The band gap of 13 crystals that contain oxygen is calculated one candidate at a time, with PBEsol in GPAW, until one reaches 0.741 eV within 0.100 eV. Values of the formation energy, taken from earlier calculations, are listed for all candidates.

| candidate | structure | formation energy (eV/atom) |
|---|---|---|
| Cu2GeO4 | I4_1/amd | -0.951 |
| Al2CoO4 | spinel | -2.368 |
| Ba2TaAsO6 | P4/mmm | -2.530 |
| SiO2 | C2/m | -2.680 |
| ZrNb3O8 | Pmm2 | -2.686 |
| WMoO6 | P4cc | -2.073 |
| SiTeO4 | Cmmm | -1.588 |
| Ce2HfO6 | P-3m1 | -3.471 |
| CdCoSn2O6 | R3 | -1.347 |
| BaIn2SnO6 | P4/mmm | -1.325 |
| Ba3Al2SnO8 | Cm | -2.550 |
| ScNbPb2O6 | P4/mmm | -2.318 |
| ZrTi2SnO8 | P-4m2 | -2.758 |

For crystals that contain oxygen, earlier results link a higher formation energy to a smaller band gap in most cases. The choice follows this rule.

BaIn2SnO6 is calculated first and gives 0.000 eV. The value falls short of the target, so the next candidate has a lower formation energy. CdCoSn2O6, at -1.347 eV/atom, gives 0.000 eV. The value lies below the target, so SiTeO4 is chosen for its lower formation energy, -1.588 eV/atom. It yields 0.168 eV. Drawing a straight line through the two most recent results points to a formation energy of roughly -2.410 eV/atom. Among the candidates left, Al2CoO4 lies closest, at -2.368 eV/atom, and its calculation returned 0.843 eV. The last two results, joined by a straight line, suggest a formation energy of about -2.250 eV/atom. The nearest candidate still available is ScNbPb2O6 at -2.318 eV/atom. It gives 1.339 eV. Against the rule of thumb, ScNbPb2O6 moved the result away from the target. The formation energy does not decide alone. With the result too high, we chose WMoO6, whose formation energy of -2.073 eV/atom was higher. Its calculation gave 0.722 eV. That is close enough to the target, and this crystal is the one looked for.